## How the minimum direct gap of MgGa2GeN4 (I-4) responds to biaxial strain in the (110) plane

At which biaxial strain in the (110) plane does MgGa2GeN4 (I-4) have a minimum direct gap of 2.01 eV, to within 0.02 eV? We address this with PBEsol+D3(BJ) calculations in VASP 6.6.1. All calculations start from structures that PBEsol had already relaxed. The set of possible settings was limited to -1.5, 0, +1.5 and +3 %.

The starting point is 0 %. It gives 1.96 eV. The value falls short of the target. A second run at +1.5 % is needed to find the direction. It yields 1.69 eV.

That step led away from the target. So the next setting is −1.5 %, in the opposite direction. The result is 2.00 eV. This value meets the target of 2.01 eV within the tolerance. The search is complete.